Among 16 crystals that contain gallium, one is to be found whose maximum zone-centre phonon frequency without LO shift equals 713 cm⁻¹ within a tolerance of 20 cm⁻¹. The candidates are calculated one after another, with LDA in VASP.

The following values of the volume per atom are available from earlier calculations.

| candidate | structure | volume per atom (Å³) |
|---|---|---|
| GaAlP2 | Pmc2_1 | 19.91 |
| AlGaO3 | R3c | 8.89 |
| Ga2InSb3 | Imm2 | 29.67 |
| Ga4InN5 | R3m | 11.86 |
| GaIn3P4 | P-43m | 23.44 |
| GaB2PN2 | I-4m2 | 9.35 |
| Ga2InSb3 | I-4m2 | 29.72 |
| GaInP2 | P3m1 | 22.17 |
| Ga2SbP | P-4m2 | 23.47 |
| GaInSbAs | R3m | 27.82 |
| MnCrGa2 | Heusler | 12.34 |
| AlGa2As3 | P3m1 | 22.23 |
| Ga2Cu | P4/mmm | 14.54 |
| AlGa4In3As8 | R3m | 24.13 |
| Ga4AsP3 | P-4m2 | 20.22 |
| GaAlAs2 | R3m | 22.30 |

Earlier results for crystals that contain gallium show a tendency for a larger volume per atom to go with a lower maximum zone-centre phonon frequency without LO shift, and this tendency guides the search.

1. A first calculation is made for Ga2Cu, giving 252 cm⁻¹.
2. A value below the target calls for a crystal with a smaller volume per atom. The choice falls on AlGaO3 (8.89 Å³), which yields 722 cm⁻¹.

The search is concluded here, as this crystal gives the required value.